This part of the data set looks for a crystal among 14 crystals that contain sulfur whose band gap is 0.464 eV, to within 0.090 eV. Candidates are calculated one after the other with WC in GPAW. The crystal structures used here had already been relaxed with r2SCAN before these calculations were run. For every candidate, the mean atomic mass is known in advance and is listed in the following table.

| candidate | mean atomic mass (u) |
|---|---|
| Mg6TeSe3S2 (P3m1) | 47.87 |
| KNiPS4 (P4_2/mnm) | 36.71 |
| TiSnS4 (I-4) | 49.14 |
| ScGaAg2S4 (I-42m) | 57.33 |
| LuScB2S6 (R-3) | 43.39 |
| Mg2SeS (R3m) | 39.91 |
| AlGa3Cd2S8 (C2) | 51.25 |
| AgGaS2 (Pmn2_1) | 60.43 |
| Cu3AsS4 (P-43m) | 49.23 |
| K2S (antifluorite) | 36.75 |
| Ge2BiSbS5 (Cm) | 70.70 |
| BaTi2PbS6 (P4/mmm) | 63.26 |
| Zn2SeS (P-4m2) | 60.45 |
| Ta2S5 (Cmmm) | 74.60 |

Since earlier results for crystals that contain sulfur show that those with a higher mean atomic mass mostly have a smaller band gap, the mean atomic mass served as a guide in choosing the next candidate. The search starts with AlGa3Cd2S8, whose band gap comes out at 2.226 eV. To bring the value down, the search turns to Ta2S5, which has a higher mean atomic mass of 74.60 u. Its result is 0.000 eV. From a straight line through the previous two points, the target should correspond to a mean atomic mass of about 69.73 u. The candidate nearest to this is Ge2BiSbS5, with 70.70 u, which gives 0.487 eV. With this the search ended, since this crystal meets the target of 0.464 eV, after three runs in total.